**Which of the elemental crystals reaches the wanted elastic constant C44**

Which of 10 elemental crystals has an elastic constant C44 of 32.5 GPa, within 5.0 GPa? The elastic constant C44 is calculated with PET-OMAD-S in UPET 0.3.1, one candidate at a time. Known values of the mean nearest-neighbour distance, from earlier calculations, are listed for each candidate below.

| candidate | structure | mean nearest-neighbour distance (Å) |
|---|---|---|
| Rh | hcp | 2.664 |
| Zr | fcc | 3.155 |
| Mg | I4/mmm | 3.077 |
| Ge | R-3 | 2.478 |
| Si | I4/mmm | 2.339 |
| Sb | bcc | 3.230 |
| Ba | fcc | 4.360 |
| Rh | fcc | 2.671 |
| Re | hcp | 2.731 |
| Sr | hcp | 4.190 |

In elemental crystals, as earlier results show, the elastic constant C44 mostly falls as the mean nearest-neighbour distance rises: a larger mean nearest-neighbour distance goes with a lower elastic constant C44. This guides the search.

The search starts with Ba, which gives 9.8 GPa. The value lies below the target, so the next candidate needs a smaller mean nearest-neighbour distance. Sb, with 3.230 Å, gives 16.7 GPa. Since the value is too low, Mg is chosen next for its smaller mean nearest-neighbour distance, 3.077 Å. It gives 31.4 GPa. This crystal meets the target, which ends the search after three runs.